# Searching crystals that contain magnesium for a wanted band gap

To find which of 8 crystals that contain magnesium has a band gap of 1.0 eV within 0.1 eV, we run PBE+D3(BJ) calculations in CP2K, one candidate at a time. The crystal structures had been relaxed beforehand with LDA. The candidates and their known mean atomic mass are as follows.

| candidate | structure | mean atomic mass (u) |
|---|---|---|
| MgZn2O3 | C2/m | 33.8 |
| MgCd3Pb2O8 | R-3m | 64.6 |
| MgZn3Cd2O6 | P3m1 | 45.1 |
| MgCdPbO4 | Imma | 58.3 |
| MgZn3O4 | P3m1 | 35.6 |
| Mg2PbO4 | spinel | 45.7 |
| MgZn3O4 | Cm | 35.6 |
| Mg3CdPb2O8 | R-3m | 52.0 |

Among crystals that contain magnesium, earlier results indicate that the mean atomic mass and the band gap tend to move in opposite directions. This is used to guide the choice.

Our first calculation, for MgCd3Pb2O8, yields 0.0 eV.

That is too low, so we turn to a crystal with a lower mean atomic mass: Mg2PbO4, whose mean atomic mass is 45.7 u. It gives 1.0 eV.

That settles it: this is the crystal the search set out to find.